Which biaxial strain in the (001) plane gives Al2CdSe4 (I-4) a band gap of 1.970 eV? A deviation of up to 0.005 eV is accepted. The band gap is calculated with PBEsol in VASP. Calculations can be done for 0, +0.8, +1.6 and +2.4 % and for no other setting.

The first setting tried is 0 %. It yields 2.026 eV. The result is too high, and the first run sat at the edge of the range. So only one direction is left. Running +0.8 % gives 2.006 eV. The linear estimate from the last two runs is about +2.24 %. We take +2.4 %, the nearest available, and obtain 1.923 eV. Assuming a straight line through the last two runs, the target falls at about +1.49 %. The nearest setting, +1.6 %, gives 1.972 eV. This is within the tolerance. The search ends.